Which value of the biaxial strain in its plane brings NbSeS (single layer) to the wanted minimum optical phonon frequency

To see where the minimum optical phonon frequency of NbSeS (single layer) comes to 136.14 cm⁻¹ within 0.50 cm⁻¹, I varied the biaxial strain in its plane and calculated each case with GFN1-xTB in tblite. Runs are possible only at 0, +1, +2 and +3 %.

Starting at 0 %, I got a value of 138.91 cm⁻¹. The value from my first run was too high, and that run had used the last setting available in that direction. That left one side only, so I tried +2 % and got 133.08 cm⁻¹. The last two runs, joined by a straight line, point to about +1.0 %. I went with +1 %, the closest I could do, which gave 136.38 cm⁻¹. This meets the target of 136.14 cm⁻¹ within the tolerance, and I ended the search after three runs.